# Which of the crystals that contain aluminium comes closest to the target band gap

Our aim was to identify, among 13 crystals that contain aluminium, a crystal with a band gap of 1.1 eV to within 0.1 eV. Each candidate's band gap was calculated in turn with LDA in CP2K 2026.2. Before these calculations, the crystal structures had been relaxed with PBE. The following table lists the candidates together with their mean atomic mass, known in advance.

```
candidate	mean atomic mass (u)
Sc4AlInN6 (Pmmm)	33.8
MgMn2Al4Ni (Pmmm)	37.6
AlNi2Cu3 (Pm)	55.8
AlFe2Co3 (P-3m1)	52.6
Al7InN8 (P3m1)	26.0
Mn2Al2GaGe (P4mm)	51.0
LaAlGe (I4_1md)	79.5
La6AlAs (P4/mmm)	116.9
Al2GaN3 (P-3m1)	27.6
GaAlP2 (P3m1)	39.7
Al2Ga2AsP3 (R3m)	45.2
Al3In5N8 (Cm)	47.9
Sc2AlInO6 (R3)	32.8
```

The selection was guided by the trend seen earlier for crystals that contain aluminium, in which a higher mean atomic mass mostly comes with a smaller band gap. Our starting point was GaAlP2, for which the calculation gave 1.3 eV. With the value above the target, we moved to Al2Ga2AsP3, whose mean atomic mass of 45.2 u is higher, and found 1.1 eV. That matches the target of 1.1 eV, and the search was complete.